Target: a density of 3.428 g/cm³ for SiC (P3m1), to within 0.004 g/cm³, by varying the biaxial strain in the (0001) plane. Calculations were done with Tersoff in LAMMPS. We can carry out calculations at -0.5, 0, +0.5 and +1 %, and at no other settings.

A first calculation at 0 % yields 3.398 g/cm³. The value so far is too low. Since stretching a crystal usually lowers its density, the next run uses -0.5 %, which gives 3.426 g/cm³. That meets the tolerance, and the search finishes after two runs.